Exercise: which of 11 films that contain oxygen has an ionisation energy of 7.55 eV, within 0.20 eV? The ionisation energy is calculated one candidate at a time with LDA in CP2K 2026.2. From earlier calculations, the candidates have the following band gap:

| candidate | crystal structure | film | band gap (eV) |
|---|---|---|---|
| Mg2Zn5Cd3O10(11-20) | – | 8 Å, Mg at the surface | 1.08 |
| ZrSO(001) | P2_13 | 5.6 Å | 2.21 |
| Bi2SeO2(101) | I4/mmm | 3.7 Å | 1.50 |
| SiO2(100) | rutile | 6.4 Å | 4.90 |
| CaMoO4(001) | I4_1/a | 5.5 Å | 3.63 |
| CaMgZnO3(001) | – | 9 Å, Ca at the surface | 1.43 |
| Mn2As2O7(110) | C2/m | 15.7 Å | 0.46 |
| CsKO(110) | half-Heusler | 4.7 Å | 0.96 |
| TiO2(001) | rutile | 14.6 Å | 2.12 |
| LaCuO2(11-20) | R-3m | 7.7 Å | 2.07 |
| Cu6Ag2SeO3(0001) | – | 12 Å, Se at the surface | 0.95 |

The choice is guided by a trend seen in earlier results for films that contain oxygen: a larger band gap mostly comes with a higher ionisation energy. The first run concerns LaCuO2(11-20) and gives 3.95 eV. The result falls short of the target. We therefore choose SiO2(100), whose band gap is larger (4.90 eV), and obtain 9.21 eV. The line through the two most recent results reaches the target near a band gap of 4.01 eV. We take CaMoO4(001) (3.63 eV) and obtain 7.65 eV. The condition is satisfied, and the search is complete after three runs.